**GeSnSb2Te5 (R3m): adjusting biaxial strain in the (0001) plane to reach a wanted mean nearest-neighbour distance**

To see at which biaxial strain in the (0001) plane GeSnSb2Te5 (R3m) attains a mean nearest-neighbour distance of 2.9588 Å, within 0.0020 Å, we run a sequence of calculations with r2SCAN+rVV10 in VASP 6.6.1. It is worth stating the constraint explicitly: the only settings available for runs are -3.6, -2.4, -1.2 and 0 %.

At 0 %, the starting point, the result is 2.9707 Å. The value so far is too high. Since stretching a crystal usually moves its atoms apart, the next setting should lie on the side this indicates, and so we take -1.2 %, which gives 2.9580 Å. That meets the tolerance, and we can stop after two runs.